## TiAlAs (Fdd2): biaxial strain in the (001) plane for a specified volume per atom

At which biaxial strain in the (001) plane does TiAlAs (Fdd2) have a volume per atom of 16.94 Å³, within 0.07 Å³? This is determined with optB88-vdW calculations in VASP. Calculations can be set up at 0, +1.2, +2.4 and +3.6 % and at no other settings.

Run 1 is at 0 %: 16.08 Å³. The value is too low. Since stretching a crystal usually gives it more volume, the next run uses +2.4 %, which gives 16.75 Å³.

A straight-line estimate gives about +3.1 %. The nearest setting, +3.6 %, yields 17.09 Å³. Look at +2.4 % and +3.6 %. No other setting lies between them. The target of 16.94 Å³ falls between their results. But both results miss the tolerance. So the search ends with +3.6 % as the closest, at 17.09 Å³. Drawing a straight line between the two results gives about +3.1 %.